Exercise: setting the band gap of MgIn4CdS8 (F-43m) by changing the share of In replaced by Al

In this exercise, we look for the share of In replaced by Al at which MgIn4CdS8 (F-43m) has a band gap of 2.217 eV, to within 0.010 eV. The calculations use r2SCAN in VASP 6.6.1. The settings you can choose from are 0, 25, 50, 75 and 100 %, and nothing in between can be run.

At 100 %, the first calculation gives 2.981 eV.

Our first run sat at the end of the range of settings, and its value came out too high. Only settings on one side remain, so we try 75 % next, which gives 2.298 eV.

The direction was right, the step too small. At 25 %, further along, the result is 2.224 eV.

This meets the target: at 25 % the result is 2.224 eV, after three runs in total.